My goal was a mean nearest-neighbour distance of 2.5131 Å for Al7NiPt2Ru4 (P4mm), within 0.0020 Å, by adjusting the pressure. I did the calculations in VASP at the r2SCAN level. I can't choose the setting freely. The runs can be done at 0, 4, 8 and 12 GPa and at no other values.

My first run, at 0 GPa, gave 2.5523 Å. The last result was too high, and since pressure usually brings the atoms closer together, 8 GPa was the sensible next setting. That run gave 2.5243 Å. The last two runs, joined by a straight line, point to about 11.2 GPa. I went with 12 GPa, the closest I could do, which gave 2.5118 Å. Close enough to the target, so I stopped here.